The aim was to find the share of Pb replaced by Ba at which the volume per atom of Pb2SO5 (C2/m) came to 18.146 Å³, within 0.100 Å³. The runs used SevenNet-l3i5 in SevenNet. Only a fixed set of settings was available for the simulations: 0, 25, 50, 75 and 100 %.

Starting at 50 %, the calculation returned 17.824 Å³. The first value was too low. Without knowing which way to move, we ran a second calculation at 75 %, which gave 18.187 Å³. This result fell within the tolerance, so no further runs were needed. In all, the search took two runs. An interpolation between the runs put the exact value of 18.146 Å³ at about 72.2 %.